## Searching crystals that contain aluminium for a wanted density

Which of 9 crystals that contain aluminium has a density of 5.511 g/cm³, within 0.300 g/cm³? We calculate the density for one candidate at a time with PBE in the unnamed code. Each candidate comes with a known mean atomic mass, as listed below.

```
candidate         mean atomic mass (u)
TiAl (rock salt)                  37.4
Sr2AlO (P6/mmm)                   54.6
Al3BiO (Pm-3m)                    61.2
AlW3Mo (P4mm)                    134.9
Ta2AlN3 (P-6)                     71.8
Sc5Al11N16 (P1)                   23.3
Al3RuN (Pmma)                     39.2
AlGa2N3 (P-3m1)                   34.7
AlIn2N3 (Cmmm)                    49.8
```

Within crystals that contain aluminium, earlier results show the mean atomic masses and densities mostly rising together, with a higher mean atomic mass usually meaning a higher density. This is what guides our choice.

We start with AlW3Mo, which gives 12.817 g/cm³. Too high, so we move to a lower mean atomic mass and try Al3BiO (61.2 u). Its result is 5.552 g/cm³. Its value matches the target of 5.511 g/cm³ within the tolerance, so this is the crystal the search was meant to find.